# How the biaxial strain in the (001) plane changes the density of AlInAs2 (P-4m2)

Here is our question. At which biaxial strain in the (001) plane does the density of AlInAs2 (P-4m2) reach 4.94 g/cm³, within 0.01 g/cm³? We answer it with r2SCAN+D3(BJ) calculations in VASP. Keep in mind that only a few settings are available. They are -3.6, -2.4, -1.2 and 0 %.

At 0 %, the first calculation yields 4.82 g/cm³.

The current value is too low. Here the physics helps, since stretching a crystal usually lowers its density. The next setting is therefore -2.4 %. It gives 4.94 g/cm³.

This result is within the tolerance. No more runs are needed.